## Picking out one of the sheets that contain niobium by its work function

The task: find, among 10 sheets that contain niobium, a crystal whose work function is 5.3 eV, within 0.1 eV. Each candidate gets its own PBE+D3(BJ) calculation in the unnamed code.

Earlier calculations give the mean nearest-neighbour distance of each candidate:

| candidate | form | mean nearest-neighbour distance (Å) |
|---|---|---|
| NbWS4 | single layer | 2.4228 |
| NbMoS4 | 3 layers | 2.4177 |
| NbSnS4 | single layer | 2.4999 |
| NbW2Se2S4 | single layer | 2.4466 |
| NbWSe4 | single layer | 2.5505 |
| NbSbS4 | 3 layers | 2.4814 |
| NbFeSe4 | single layer | 2.4410 |
| NbO2 | single layer | 2.0781 |
| NbWMo2S8 | 2 layers | 2.4052 |
| NbWTe4 | single layer | 2.7433 |

Among sheets that contain niobium, a larger mean nearest-neighbour distance mostly goes with a smaller work function, according to earlier results. This guides our next pick. The first candidate is NbSnS4. It gives 5.7 eV. That is too high, so we turn to a crystal with a larger mean nearest-neighbour distance: NbWSe4, with 2.5505 Å. It gives 5.3 eV. We find our crystal in NbWSe4, with 5.3 eV, after two runs.